Search among crystals of two elements for a given minimum direct gap

This memo covers a search through 14 crystals of two elements for a minimum direct gap of 5.38 eV, with a tolerance of 0.20 eV. I run PBEsol+D3(BJ) calculations in GPAW 26.7.0 on one candidate at a time. Before these calculations, all structures had been relaxed with PBE.

The mean atomic mass of each candidate is known in advance, as listed here.

```json
[
  {"candidate": "ZnO (P6_3mc)", "mean atomic mass (u)": 40.69},
  {"candidate": "SiO2 (P3_221)", "mean atomic mass (u)": 20.03},
  {"candidate": "ZnS (P6_3mc)", "mean atomic mass (u)": 48.72},
  {"candidate": "ZnTe (P6_3mc)", "mean atomic mass (u)": 96.49},
  {"candidate": "SiO2 (P4_12_12)", "mean atomic mass (u)": 20.03},
  {"candidate": "SnO2 (Pbcn)", "mean atomic mass (u)": 50.24},
  {"candidate": "AlP (wurtzite)", "mean atomic mass (u)": 28.98},
  {"candidate": "AlN (rock salt)", "mean atomic mass (u)": 20.49},
  {"candidate": "CdS (zinc blende)", "mean atomic mass (u)": 72.23},
  {"candidate": "ZnS (wurtzite)", "mean atomic mass (u)": 48.72},
  {"candidate": "Ge3N4 (P6_3/m)", "mean atomic mass (u)": 39.13},
  {"candidate": "SnO2 (rutile)", "mean atomic mass (u)": 50.24},
  {"candidate": "SiC (P6_3mc)", "mean atomic mass (u)": 20.05},
  {"candidate": "GaP (wurtzite)", "mean atomic mass (u)": 50.35}
]
```

Earlier results for crystals of two elements show that those with a higher mean atomic mass mostly have a smaller minimum direct gap. This relation guides the choice among the candidates.

First run: CdS, giving 0.91 eV. Since the result is below the target, I picked a crystal with a lower mean atomic mass: AlN, at 20.49 u. It gives 5.38 eV. That matches the target of 5.38 eV, and the search ends after two runs.